In this exercise we look among 13 films with (110) faces for one with an ionisation energy of 4.577 eV, within 0.080 eV. The ionisation energy is calculated for one candidate at a time with PBE in GPAW. The table below lists the mean nearest-neighbour distance of every candidate, taken from earlier calculations.

```
candidate       crystal structure                     film  mean nearest-neighbour distance (Å)
ZnGeP2(110)                 I-42d                    5.8 Å                                 2.32
CdS(110)              zinc blende                    6.3 Å                                 2.50
GaCuSe2(110)                I-42d                   12.0 Å                                 2.41
MgSiAs2(110)                I-42d                   10.5 Å                                 2.41
InN(110)              zinc blende                    7.1 Å                                 2.12
SrS(110)                rock salt                   12.7 Å                                 2.94
SrC2(110)                  I4/mmm                   11.6 Å                                 1.77
LiMgAs(110)          half-Heusler                   11.0 Å                                 2.64
Cd2As2O7(110)                C2/m                   16.7 Å                                 1.82
Ga5Bi2Sb3(110)                  –  11 Å, Bi at the surface                                 2.69
AlSb(110)             zinc blende                   17.6 Å                                 2.68
CuCl(110)             zinc blende                    9.6 Å                                 2.29
BN(110)               zinc blende                    3.8 Å                                 1.49
```

We can guide the search with a trend seen in earlier results for films with (110) faces: where the mean nearest-neighbour distance is larger, the ionisation energy is mostly lower. We start with SrS(110), whose ionisation energy comes out as 4.146 eV. That falls short of the target, so we move to Ga5Bi2Sb3(110), which has a smaller mean nearest-neighbour distance of 2.69 Å. The calculation gives 4.135 eV. Contrary to the rule of thumb, Ga5Bi2Sb3(110) takes us further from the target. Clearly the mean nearest-neighbour distance does not decide everything, and the search goes on. Since we are below the target, the next candidate should have a smaller mean nearest-neighbour distance. We choose CdS(110), whose mean nearest-neighbour distance is 2.50 Å, and get 5.893 eV. From the last two results, a linear estimate gives a mean nearest-neighbour distance of roughly 2.64 Å. Among the candidates left, LiMgAs(110) is nearest with 2.64 Å. The result is 4.577 eV. This matches the target of 4.577 eV, so the search stops after four runs.